We search 9 crystals of space group P-4m2 that contain carbon for a maximum zone-centre phonon frequency without LO shift of 763.4 cm⁻¹, within 10.0 cm⁻¹, calculating one candidate at a time with PBE in CP2K.

For each candidate, the mean nearest-neighbour distance from earlier calculations is given in the table.

| candidate | mean nearest-neighbour distance (Å) |
|---|---|
| Si3C | 2.0698 |
| NbSiC2 | 1.9715 |
| HfSiC2 | 1.9978 |
| GeSiC2 | 1.9268 |
| WSiC2 | 1.9501 |
| ZrSiC2 | 2.0107 |
| GePb2C | 2.4968 |
| GeSn2C | 2.3992 |
| Pb3C | 2.5968 |

Among crystals of space group P-4m2 that contain carbon, a larger mean nearest-neighbour distance has mostly gone with a lower maximum zone-centre phonon frequency without LO shift in earlier results, and the search uses this as a guide.

We start with HfSiC2, which gives 747.5 cm⁻¹. Below the target, the search moves to a smaller mean nearest-neighbour distance and takes NbSiC2 (1.9715 Å). This gives 689.8 cm⁻¹. The result for NbSiC2 moved away from the target, against the rule of thumb, so the mean nearest-neighbour distance is not all that counts. The search continues. Being below the target, this calls for a smaller mean nearest-neighbour distance. GeSiC2, at 1.9268 Å, gives 761.5 cm⁻¹. The crystal matches the target value 763.4 cm⁻¹ within the tolerance, which ends the search.